Searching among crystals that contain phosphorus for a target band gap

This search goes through 10 crystals that contain phosphorus looking for a band gap of 2.12 eV (tolerance 0.09 eV). Each candidate is calculated on its own, using M06-SX in VASP. The structures used here were relaxed with r2SCAN first. The candidates with their known mean atomic mass:

```
candidate             mean atomic mass (u)
CdPbP2 (I-42d)                       95.39
GaP (zinc blende)                    50.35
CdPbAsP (I2_12_12_1)                106.38
ZnCdGe2P4 (I-4)                      55.87
Al3CuP2Se2 (P-4m2)                   45.55
Be2SiSnP4 (I-4)                      36.09
GaBAsP (R3m)                         46.61
InBAsP (R3m)                         57.88
BSbAsP (R3m)                         59.62
In3AgP2Se2 (P-4m2)                   84.03
```

Earlier work on crystals that contain phosphorus suggests a rule of thumb: where the mean atomic mass is higher, the band gap is mostly smaller. We follow it here.

Run 1 is In3AgP2Se2, and the band gap comes out as 1.05 eV.

That falls short. Trying a lower mean atomic mass with InBAsP (57.88 u) gives 0.00 eV.

That went the wrong way for InBAsP. Mean atomic mass clearly isn't the whole story, but the search goes on. With the result below the target, we try Al3CuP2Se2, whose mean atomic mass of 45.55 u is lower. Its result is 2.13 eV.

That settles it: this is the crystal we were looking for.